Aim: find which of 10 films with (11-20) faces reaches an electron affinity of 4.61 eV, give or take 0.05 eV. Method PBE, program GPAW with local orbitals, one crystal at a time.

From earlier calculations I already have the band gap of each candidate:

\begin{tabular}{lrrr}
\hline
candidate & crystal structure & film & band gap (eV) \\
\hline
Al2AsP(11-20) & P3m1 & 4.0 Å & 2.11 \\
CuAgCl2(11-20) & P3m1 & 3.9 Å & 1.37 \\
SiGe2Sn(11-20) & R3m & 8.4 Å, H-capped & 1.01 \\
Si3Ge2SnC2(11-20) & P3m1 & 3.6 Å & 0.73 \\
Si3GeSn2(11-20) & P3m1 & 6.3 Å, H-capped & 1.56 \\
GeSnSe2(11-20) & R3m & 6.2 Å & 0.70 \\
AlBAs2(11-20) & R3m & 3.7 Å & 1.51 \\
Ga2InSb2As(11-20) & P3m1 & 8.8 Å & 0.81 \\
BeGeAsP(11-20) & R3m & 7.6 Å & 0.37 \\
ZnGeAsP(11-20) & R3m & 8.0 Å & 0.26 \\
\hline
\end{tabular}

In earlier results for films with (11-20) faces, band gaps and electron affinities mostly move in opposite directions, a larger band gap with a smaller electron affinity. That guides which candidate I try. I start with AlBAs2(11-20): 3.78 eV. Below target, so I go to BeGeAsP(11-20), with a smaller band gap of 0.37 eV, and get 4.63 eV. It matches 4.61 eV within the tolerance, so this is the crystal I wanted.